Search among crystals that contain potassium for a specified net spin moment per atom

For a set of 8 crystals that contain potassium, a candidate with a net spin moment per atom of 0.403 μB, within 0.010 μB, was sought. The calculations were performed with CP2K and LDA, one candidate at a time. All calculations were performed on geometries previously relaxed with PBEsol. The density of states near the Fermi level of each candidate, as known from earlier calculations, is listed in the following table.

<table>
<tr><th>candidate</th><th>structure</th><th>DOS within 0.2 eV of the Fermi level (states/eV per atom)</th></tr>
<tr><td>KTiSe2</td><td>R3m</td><td>0.56</td></tr>
<tr><td>KMnCu3S4</td><td>P-43m</td><td>0.55</td></tr>
<tr><td>K2MnAgF6</td><td>Fm-3m</td><td>0.19</td></tr>
<tr><td>KCrAs</td><td>P4/nmm</td><td>0.83</td></tr>
<tr><td>KTiPBr</td><td>R3m</td><td>0.54</td></tr>
<tr><td>KVCuN2</td><td>P-4m2</td><td>0.47</td></tr>
<tr><td>KCrF3</td><td>cubic perovskite</td><td>0.18</td></tr>
<tr><td>K3CoF6</td><td>Fm-3m</td><td>0.75</td></tr>
</table>

Earlier results for crystals that contain potassium show that those with a higher density of states near the Fermi level mostly have a smaller net spin moment per atom. This trend was used to guide the choice of candidates. The search was started with KVCuN2, giving 0.102 μB. As the value was too low, KCrF3 was taken next because of its lower density of states near the Fermi level of 0.18 states/eV per atom. A value of 0.800 μB was obtained. A crystal with a higher density of states near the Fermi level was required, since the result was too high. For K2MnAgF6, with 0.19 states/eV per atom, the calculation yielded 0.400 μB. Agreement within the tolerance was thereby obtained, and the search among the crystals was ended after three runs.